# Selecting a candidate by minimum direct gap from crystals that contain sulfur

Question: which of 9 crystals that contain sulfur has a minimum direct gap of 1.373 eV, within 0.100 eV? The minimum direct gap is calculated for one candidate at a time with rMGGAC in VASP. The crystal structures had been relaxed with HSE06+D3 before these calculations. The mean atomic mass of every candidate is already known and is listed below.

```
candidate,structure,mean atomic mass (u)
H4CSN2,P-42_1m,10
SO2,Aea2,21
CSO,R3m,20
WS2,P6_3/mmc,83
H4CSN2,Pmc2_1,10
CS2,rutile,25
SiS2,P2_1/c,31
H5C9SClO,P-1,12
PtS2,CdI2 type,86
```

Guided by earlier results for crystals that contain sulfur, where a higher mean atomic mass mostly came with a smaller minimum direct gap, the search picks candidates accordingly.

A first calculation for CS2 returns 3.704 eV. The value is above target. A higher mean atomic mass should help, so PtS2 (mean atomic mass 86 u) was run next and gives 1.428 eV. The crystal meets the requirement, so no further candidates are checked. Total: two runs.